# Tuning the density of states near the Fermi level of GeTeSe (single layer) by biaxial strain in its plane

I now ask what biaxial strain in its plane brings the density of states near the Fermi level of GeTeSe (single layer) to 0.458 states/eV per atom, allowing a tolerance of 0.003 states/eV per atom. To find out, I carried out a series of MS2 calculations in GPAW. Calculations are available only at the following settings: -1, -0.5, 0, +0.5 and +1 %.

The run at -1 %, with which I began, gives 0.565 states/eV per atom. I began at one end of the range of settings, and the result there was too high. All remaining candidates lie on the opposite side, so the second run uses 0 %. It gives 0.479 states/eV per atom. Since the last change brought the value closer but not close enough, I went further, to +0.5 %, where the result is 0.463 states/eV per atom. The direction was right, the distance too small. Going on to +1 %, I find 0.456 states/eV per atom. This meets the target of 0.458 states/eV per atom within the tolerance, which concludes the search.